# Finding the pressure that gives VFeC (P3m1) a chosen maximum atomic spin moment

At which pressure does the maximum atomic spin moment of VFeC (P3m1) reach 0.682 μB, within 0.007 μB? This section answers the question with PBEsol calculations in VASP. Calculations are available at 0, 2, 4 and 8 GPa and at no other settings.

We start at 0 GPa. This gives 0.753 μB. The first run used a setting at one end of the range, and its value came out too high. Only settings on one side remain, so the next run uses 2 GPa. It gives 0.714 μB.

If we draw a straight line through the last two results, it meets the target at roughly 3.6 GPa. We use the closest setting, 4 GPa, and obtain 0.679 μB. That is close enough to 0.682 μB, and no further runs are needed.